Which share of Y replaced by In gives YN (rock salt) a volume per atom of 12.725 Å³? A deviation of up to 0.100 Å³ is accepted. The volume per atom is calculated with r2SCAN in VASP. Only 0, 25, 50, 75 and 100 % are open to calculation.

At 0 %, the result is 14.672 Å³.
The value from the first run is too high. That run used an extreme setting, so every remaining setting lies on one side. We try 50 % next and get 13.784 Å³.
The value is still short of the target, though moving the right way. The next run, at 100 %, gives 12.666 Å³.
This is within the tolerance. The search ends.